For HfSiGe2O8 (Pm), the biaxial strain in the (001) plane giving a volume per atom of 9.702 Å³ within 0.010 Å³ is searched for, using PBEsol as implemented in the unnamed plane-wave code. The settings considered here are restricted to -1.6, -0.8, 0, +0.8 and +1.6 %.

The first run, at 0 %, yields 9.770 Å³. It is known that stretching a crystal usually gives it more volume. With the current value too high, the calculation was therefore repeated at −0.8 %, which yielded 9.698 Å³. The target is thus reached within the tolerance, and the search was completed after two runs. Interpolated between the calculated points, exactly 9.702 Å³ would be obtained at approximately −0.756 %.